At which pressure would the density of Co4Si3Ge (R3) come to 7.476 g/cm³, within 0.020 g/cm³? We answered this with PBE+rVV10L runs in VASP 6.6.1. The search was limited to the settings for which runs were possible, namely 0, 2.5, 5 and 7.5 GPa.

A first run at 5 GPa gave 7.449 g/cm³.

The result so far was too low. It is known that pressure raises the density, so 7.5 GPa was chosen next and gave 7.527 g/cm³. No available setting reached the target of 7.476 g/cm³ within the tolerance. It lay between the results for the neighbouring settings 5 GPa and 7.5 GPa, of which 5 GPa was closer at 7.449 g/cm³. Drawing a straight line between the two gave about 5.9 GPa.